Calculations with PBE in CP2K were used to find, among 15 crystals that contain lead, one whose formation energy is −0.534 eV/atom, within 0.100 eV/atom. One candidate was calculated at a time. Earlier calculations have already provided the volume per atom of every candidate. These values are listed here:

```
candidate,volume per atom (Å³)
PbSbPO6 (P312),13.61
Mg2PbSe2S (P-3m1),23.25
Si3GeSn3Pb2C3 (Cm),22.30
SrTiSnPbO6 (P4/mmm),13.36
ZnPbTe2 (R-3m),29.69
BaPb3Se2S2 (R-3m),30.28
TaPbSbO6 (F-43m),14.23
SrPb2F6 (I4/mmm),18.76
V2Pb2O7 (Fd-3m),12.71
Hf2TiSnPb4O12 (Imm2),14.09
Pb6Te3Se2S (C2),32.50
SnPbB2O6 (R-3),12.67
KAgPbN2 (P-4m2),23.34
ZrPtPb3O7 (I4mm),15.21
BaTi2PbO6 (I4mm),13.98
```

For crystals that contain lead, a larger volume per atom has been found in earlier results to go mostly with a higher formation energy. The choice was guided by this.

1. First, PbSbPO6 was calculated, with a result of −1.366 eV/atom.
2. Too low a result was obtained, and the next candidate, SrPb2F6, was picked for its larger volume per atom of 18.76 Å³. Its result is −2.738 eV/atom.
3. For SrPb2F6, the result went the wrong way, which shows that the volume per atom does not decide everything. The search was continued from there. To bring the result up, Pb6Te3Se2S was taken next, as its volume per atom of 32.50 Å³ is larger. It gave −0.464 eV/atom.

The target of −0.534 eV/atom is met within the tolerance, so this crystal is the one that was sought.